The aim is to find the biaxial strain in the (0001) plane at which the density of Ge2As2Te5 (P-3m1) comes to 6.559 g/cm³, within 0.009 g/cm³. Calculations with LDA in CP2K 2026.2 are used for this. Calculations are possible at -1.6, -0.8, 0, +0.8 and +1.6 % and at no other settings.

A first run is made at 0 %. It gives 6.510 g/cm³.

It is known that stretching a crystal usually lowers its density. With the current value too low, this points to -0.8 % as the next setting, which gives 6.557 g/cm³. The target is 6.559 g/cm³, and this result falls within the tolerance. The search ends after two runs.